Matching a target lattice parameter a in GeSnSe4 (single layer) by varying the share of Se replaced by S

We want to find the share of Se replaced by S at which GeSnSe4 (single layer) has a lattice parameter a of 3.617 Å, allowing a tolerance of 0.010 Å. The calculations use PBEsol in VASP. We were able to run the calculations at 0, 25, 62.5, 87.5 and 100 %, and at no other settings.

The first run, at 87.5 %, gives 3.542 Å. The value is below the target. Since one run alone does not indicate the direction, we try 62.5 %, which gives 3.589 Å. The change was in the right direction but too small, so we go on to 25 % and obtain 3.650 Å. No setting among those available is within the tolerance. The results for the neighbouring settings 25 % and 62.5 % enclose the target of 3.617 Å, and the nearer one is 62.5 % with 3.589 Å. If the result varies linearly between them, the target corresponds to about 45 %.